The mean nearest-neighbour distance of Co2Ni2Cu (R-3m) depends on the biaxial strain in the (0001) plane. The setting at which it reaches 2.416 Å, within 0.003 Å, is located here by calculations with PBEsol in the unnamed code. Only the settings -3, -1.5, 0, +1.5 and +3 % are accessible to calculation.

A first calculation at 0 % yields 2.433 Å.

At this stage the result is too high. It is known that stretching a crystal usually moves its atoms apart, and the search therefore moves to -3 %, where the value is 2.379 Å.

On a linear estimate from the preceding two runs, the target should be met near -0.9 %. The next run is at -1.5 %, the nearest setting available, and gives 2.416 Å.

It agrees with the target of 2.416 Å within the tolerance, which concludes the search.